**Finding the strain along [001] under uniaxial stress at which H4CSN2 (Pnma) reaches a chosen effective electron mass**

To see at which strain along [001] under uniaxial stress H4CSN2 (Pnma) attains an effective electron mass of 1.49 mₑ, within 0.01 mₑ, we run a sequence of calculations with rVV10 in the unnamed plane-wave code. We should keep in mind that runs can only be made at the following settings: -1.2, 0, +1.2 and +2.4 %.

The first run, at −1.2 %, gives 1.55 mₑ. With the first run at one end of the range and its value too high, there is only one direction left to search. +1.2 % comes next and yields 1.49 mₑ. With this the target of 1.49 mₑ is reached within the tolerance, and the search ends after two runs.